Problem: at which pressure does the mean nearest-neighbour distance of InSb (zinc blende) reach 2.7856 Å, within 0.0030 Å? I answer this with PBEsol calculations in VASP 6.6.1. Runs are only possible at 0, 1, 2 and 3 GPa.

Starting at 0 GPa, I get 2.8244 Å. So far the value is too high. From physics, pressure usually brings the atoms closer together. I therefore continue with 1 GPa, and the result is 2.8034 Å.

A linear estimate from the last two runs puts the target at about 1.8 GPa. I use the nearest setting, 2 GPa, and obtain 2.7849 Å. This satisfies the tolerance, so no further run is needed.